Here we search among 13 crystals that contain germanium for a crystal with a volume per atom of 13.1 Å³, give or take 0.9 Å³. Each candidate is calculated separately with r2SCAN+rVV10 in VASP. Before calculating anything, we collect the known mean atomic mass of every candidate in a table.

```
candidate          mean atomic mass (u)
HfTiGe (P4/nmm)                   99.66
GeS (P3m1)                        52.34
GeSe (R3m)                        75.80
Zr2Si4GeC5 (P3m1)                 35.62
GeSb2Te2S2 (R3m)                  90.78
Ge11Sn5 (Pm)                      87.03
GeSnO2 (Imma)                     55.83
HfSi4GeN8 (R3m)                   33.97
WGeO4 (P2/c)                      53.41
ScGeBiTe4 (R3m)                  119.57
SiGe3O8 (Immm)                    31.16
GeH4 (Cmcm)                       15.33
Ge2SnSb2Te6 (R3m)                115.74
```

For crystals that contain germanium, earlier results suggest that a higher mean atomic mass usually goes together with a larger volume per atom. This gives us a useful hint about which candidate to try next.

We begin with GeSe, whose volume per atom comes out as 22.9 Å³.

Since the result is too high, the next candidate should have a lower mean atomic mass. Zr2Si4GeC5, at 35.62 u, gives 13.1 Å³.

With this result we have found the crystal we were after, and no further calculations are needed. In total, the search for 13.1 Å³ took two runs.